Finding the pressure at which GaCdCuO3 (P3m1) reaches the wanted lattice parameter c

At which pressure does the lattice parameter c of GaCdCuO3 (P3m1) come to 7.9395 Å, within 0.0100 Å? We answer this with PET-MAD-S 1.6 calculations in UPET. The available settings are limited to 0, 4, 8 and 12 GPa.

The first result, at 0 GPa, is 8.1417 Å.

The value so far is too high. Since pressure usually shortens the lattice parameters, the next run used 8 GPa, which gave 7.9915 Å.

The last two runs, joined by a straight line, point to about 10.8 GPa. The nearest setting available is 12 GPa, which gives 7.9353 Å.

The target, 7.9395 Å, is met within tolerance. Search complete.